Density of AlGaIn2O6 (R3) as a function of strain along [0001] under uniaxial stress

Target: a density of 6.321 g/cm³ (tolerance 0.006 g/cm³) for AlGaIn2O6 (R3), adjusted through the strain along [0001] under uniaxial stress. Method: SevenNet-l3i5, SevenNet. The computed settings are restricted to -1, 0, +1 and +2 %.

The first run, at 0 %, gives 6.358 g/cm³. The result is too high. The side of the next step is fixed by the fact that stretching a crystal usually lowers its density, and the run at +2 % gave 6.279 g/cm³. A straight line through the last two runs reaches the target at about +0.9 %. The nearest available setting is +1 %, which gives 6.318 g/cm³. The deviation from the target of 6.321 g/cm³ is within the tolerance, and the search ends after three runs.